# Searching crystals that contain zinc for one with a wanted maximum zone-centre phonon frequency without LO shift

Finding which of the 9 crystals that contain zinc has a maximum zone-centre phonon frequency without LO shift of 278 cm⁻¹, within 10 cm⁻¹, meant calculating the candidates one after the other, which I did with PET-OMat-S in UPET.

Each candidate's mean nearest-neighbour distance was already available from earlier calculations, and the table below lists them.

| candidate | structure | mean nearest-neighbour distance (Å) |
|---|---|---|
| ZnNi2Ge | Heusler | 2.52 |
| Zn2PbSeS2 | I-4m2 | 2.49 |
| Zn5NiO6 | P3m1 | 2.00 |
| ZnCoF4 | Cmmm | 2.06 |
| ZnAu5 | R32 | 2.91 |
| Zn6Se5S | P3m1 | 2.45 |
| V3Zn3Ga2N2 | P-4m2 | 2.19 |
| ZnCd3Te2Se2 | Cm | 2.65 |
| V3Zn | Cu3Au type | 2.68 |

The choice was guided by earlier results for crystals that contain zinc, where those with a larger mean nearest-neighbour distance mostly have a lower maximum zone-centre phonon frequency without LO shift.

I started with ZnCoF4, whose maximum zone-centre phonon frequency without LO shift came out at 484 cm⁻¹. To bring the value down, the next candidate needed a larger mean nearest-neighbour distance, so I took Zn6Se5S (2.45 Å), which gave 302 cm⁻¹. On a straight line through the previous two points the target falls at a mean nearest-neighbour distance of about 2.50 Å. Taking the nearest candidate left, Zn2PbSeS2 (2.49 Å), gave 276 cm⁻¹. This is therefore the crystal the search was meant to find, reached after three runs.